Search over strain along [0001] under uniaxial stress for the minimum direct gap of MgZn3O4 (P3m1)

Target: minimum direct gap of 1.084 eV for MgZn3O4 (P3m1), within 0.004 eV. Setting to vary: strain along [0001] under uniaxial stress. Calculations with PBEsol in VASP 6.6.1. Settings are limited to -2, -1, 0, +1 and +2 %. Other values cannot be run.

First run at -1 %: 1.126 eV. Value too high so far. Direction unknown, so tried 0 %. Got 1.106 eV. By a straight line through the last two points, the target lies at about +1.1 %. The run at +1 %, the closest setting available, gives 1.084 eV. The result is within the tolerance. The search is finished after three runs.